Finding a crystal with the right density among crystals of four elements

Which of these 11 crystals of four elements has a density of 6.7 g/cm³? We accept anything within 0.2 g/cm³ and check candidates one by one with PBE calculations in the unnamed code.

The table below gives the mean atomic mass of each candidate, which we know in advance.

| candidate | mean atomic mass (u) |
|---|---|
| ScGaCu2O4 (P-3m1) | 38.2 |
| FeNi4Ir2Ge (P4/mmm) | 93.5 |
| La2TiAlSe6 (P4/mmm) | 82.6 |
| Ca3TiP2C (P-6m2) | 34.6 |
| AlGaIn2O6 (P-6m2) | 42.2 |
| LaGdV2O8 (I-4m2) | 43.8 |
| BaMnBiAs (I4/mmm) | 119.0 |
| ZrHf2SnS8 (R3m) | 68.6 |
| MnCrCd2Pt2 (R3m) | 120.3 |
| AlGaAsN (P222_1) | 46.4 |
| La4CoPdO8 (C2/m) | 60.6 |

To choose the next candidate, we lean on earlier results for crystals of four elements, which show that those with a higher mean atomic mass mostly have a higher density.

Starting with FeNi4Ir2Ge, the density is 12.5 g/cm³. Too high. Ca3TiP2C, whose mean atomic mass is 34.6 u, is lower in mean atomic mass and gives 2.6 g/cm³. From the last two results, a straight line says we need a mean atomic mass of roughly 59.0 u. Among the remaining crystals, La4CoPdO8 is nearest with 60.6 u. Its result is 6.7 g/cm³. That matches the target of 6.7 g/cm³, and we can stop after three runs.